We want the thickness of a film with (111) faces at which Rb2Se (antifluorite) has an electron affinity of 1.108 eV, give or take 0.005 eV. To find it we run HSE06@PBE calculations with GPAW. Before any of this, the structures had been relaxed with a different method, PBEsol. Now, runs can be done at 4.6, 9.2, 13.8 and 18.4 Å, but not at any other setting.

Our opening run at 9.2 Å yields 1.154 eV. That is too high, and from a single run we can't tell which way to move, so the second run goes at 13.8 Å. It gives 1.124 eV. The last step helped but fell short, so the next run is at 18.4 Å, further along. It gives 1.108 eV. That result is within the tolerance, and the search ends.